Among 14 crystals that contain oxygen, which one has a density of 8.55 g/cm³ (within 0.20 g/cm³)? We compute candidates singly with HSE06 in VASP.

Each candidate comes with a known mean atomic mass, listed below.

```
candidate      structure  mean atomic mass (u)
SnO2            P4_2/nmc                  50.2
SbNO                  Cc                  50.6
TeO2            P4_12_12                  53.2
Ba2TaBiO6           C2/m                  76.1
Sc2ZnO4              R3m                  31.3
CaSnO3            I4/mcm                  41.4
Sn2Bi2O7           Fd-3m                  69.8
CdTiO3            I4/mcm                  41.7
SrCrO2            P4/mmm                  42.9
Ge2Bi2O7           Fd-3m                  61.4
BaTi2PbO6           P4mm                  53.6
YMgNO             P4/mmm                  35.8
KNbO3                R3m                  36.0
Ba4ZrHfTi2O12     I4/mmm                  55.3
```

We let earlier results guide the choice: for crystals that contain oxygen, the density is mostly higher where the mean atomic mass is higher.

CaSnO3 comes first. Its density is 5.48 g/cm³. That is too low, so we take a crystal with a higher mean atomic mass: Sn2Bi2O7, with 69.8 u. It gives 8.55 g/cm³. The answer is Sn2Bi2O7: its value of 8.55 g/cm³ meets the target of 8.55 g/cm³ after two runs.